# Mo (bcc): setting the Fermi velocity by changing the pressure

At which pressure does the Fermi velocity of Mo (bcc) reach 8.141 ×10⁵ m/s, within 0.010 ×10⁵ m/s? Calculations with PBEsol in VASP answer this. Only the values 0, 2, 4, 6 and 8 GPa can be sampled in the calculations.

A first run at 0 GPa yields 8.062 ×10⁵ m/s. Run one used the outermost setting, and the value came out too low. The remaining settings are all on one side. The search moved to 2 GPa. This run gave 8.116 ×10⁵ m/s. The last step went the right way but not far enough. The next run is at 6 GPa, further on, and gives 8.220 ×10⁵ m/s. A setting between 2 GPa and 6 GPa is next, since the target lies between their results. At 4 GPa, the value is 8.169 ×10⁵ m/s. The results for 2 GPa and 4 GPa lie on either side of the target of 8.141 ×10⁵ m/s. These settings are neighbours. Neither is within the tolerance, so no setting fits. The nearest result is 8.116 ×10⁵ m/s, from 2 GPa. Between the two, a straight line reaches the target at about 2.9 GPa.